A search was made for the strain along [100] under uniaxial stress at which the maximum zone-centre phonon frequency without LO shift of ZrGeO4 (Cmmm) equals 781.03 cm⁻¹ to within 0.90 cm⁻¹, using PBEsol as implemented in VASP. Only the settings 0, +1, +2 and +3 % can be examined, as the runs are restricted to these values.

At +2 %, the initial run yields 767.54 cm⁻¹.

The result lies below the target. To find out which way to go, a further run at +1 % was performed, which gives 773.84 cm⁻¹.

Drawing a straight line through the last two points suggests a setting of about −0.1 %. The calculation at 0 %, the nearest possible value, gives 781.04 cm⁻¹.

This lies within the tolerance, and the search ended there.